Goal: among 15 crystals of space group Cm, find one with a bulk modulus of 55.36 GPa within 6.00 GPa. Each candidate is calculated in turn with MACE-MPA-0 using MACE.

Listed below is the volume per atom for each candidate, taken from earlier calculations.

| candidate | volume per atom (Å³) |
|---|---|
| Al4Rh3 | 15.0 |
| Sc3AlGaN5 | 10.6 |
| Si4Ge5C3 | 15.9 |
| Mg5CdSe4S2 | 26.3 |
| PdPtSiGe | 15.8 |
| Cs4TeSe5 | 41.9 |
| Cd2MoSiO7 | 14.4 |
| Mg6Al3GaO12 | 11.1 |
| Al8As7P | 23.0 |
| GaInAs2 | 26.8 |
| Ni3Sn2Sb2 | 18.6 |
| Cd4B3SbO10 | 12.8 |
| TaNb3VN5 | 10.6 |
| Si3Ge9Sn4 | 25.5 |
| Al2Ga3InN6 | 12.0 |

Among crystals of space group Cm, earlier results show that a larger volume per atom mostly goes with a lower bulk modulus, and the choice follows this.

For Si4Ge5C3, the first candidate, the bulk modulus is 101.78 GPa.

With the value too high, Ni3Sn2Sb2 is tried next for its larger volume per atom of 18.6 Å³. Result: 95.72 GPa.

That is too high, so a crystal with a larger volume per atom is next: Al8As7P, whose volume per atom is 23.0 Å³. It gives 86.44 GPa.

Too high. Turning to a larger volume per atom, the next candidate is Mg5CdSe4S2 (26.3 Å³), which gives 47.40 GPa.

Linear estimate: a volume per atom near 25.6 Å³. The closest remaining candidate is Si3Ge9Sn4 at 25.5 Å³, which yields 59.49 GPa.

This crystal is the one sought, matching 55.36 GPa. The search ends after five runs.